Finding the biaxial strain in the (010) plane at which Zr2CoAg (Amm2) has the desired mean nearest-neighbour distance

For Zr2CoAg (Amm2), the biaxial strain in the (010) plane is sought at which the mean nearest-neighbour distance equals 2.6370 Å to within 0.0010 Å. The calculations use PET-OMat-S in UPET 0.3.1. Runs can be carried out at the following settings only: -1.5, -1, -0.5 and 0 %.

The first run, at 0 %, gives 2.6502 Å. It is known that stretching a crystal usually moves its atoms apart. With the current value too high, this points to -0.5 % as the next setting, which gives 2.6437 Å. Drawing a straight line through the last two results places the target at about -1.02 %. The run is made at -1 %, the nearest setting, and gives 2.6368 Å. The target is 2.6370 Å, and this result falls within the tolerance. The search ends after three runs.